Target: a mean nearest-neighbour distance of 2.4390 Å for Pd2Pt2Si3Ge (Pm), within 0.0004 Å. Setting to vary: strain along [001] under uniaxial stress. Each value is calculated with PBEsol in VASP. The available settings are -3, -1.5, 0, +1.5 and +3 %. No other values can be run.

The search begins at 0 %, where the value is 2.4411 Å. So far the value is too high. Physics helps here: stretching a crystal usually moves its atoms apart. The next run therefore uses -3 % and gives 2.4373 Å. The linear estimate from the last two runs is about -1.7 %. We take -1.5 %, the closest available setting. The result is 2.4390 Å. This is within the tolerance. The search ends after three runs.